Calculations with PBEsol, performed in the unnamed code, are used to find the biaxial strain in the (001) plane that brings the minimum direct gap of ZnO2 (Pa-3) to 2.30 eV within 0.01 eV. Runs are possible at -4.5, -3, -1.5 and 0 % only, and no other settings were considered.

At -4.5 %, a value of 2.25 eV is obtained.

Since the value at the extreme setting used first was too low, the search was continued on the only remaining side, with -1.5 %. A value of 2.33 eV was obtained.

A straight line through the last two results reaches the target at about -2.6 %. The nearest available setting, -3 %, gives 2.30 eV.

This result meets the target within the tolerance. The search was accordingly concluded, three runs having been made in all.